### Tuning the volume per atom of Si3N4 (P6_3/m) by share of Si replaced by Ge

The question is which share of Si replaced by Ge gives Si3N4 (P6_3/m) a volume per atom of 11.8 Å³, allowing 0.1 Å³. It is settled by PET-OMat-S calculations in UPET. The data cover the settings 0, 33.3, 50, 83.3 and 100 % and no others.

Starting at 100 % yields 12.7 Å³. Too high a value at the very first setting, which lies at one end of the range, leaves settings on one side only. Of these, 50 % is tried next and gives 11.6 Å³.

Since the results at 50 % and 100 % lie on either side of the target, 83.3 % is tried next, giving 12.3 Å³. The target of 11.8 Å³ lies between the results for the neighbouring settings 50 % and 83.3 %, but neither result is within the tolerance. The closest is 50 %, with 11.6 Å³. A straight line between the two results reaches the target at about 60 %.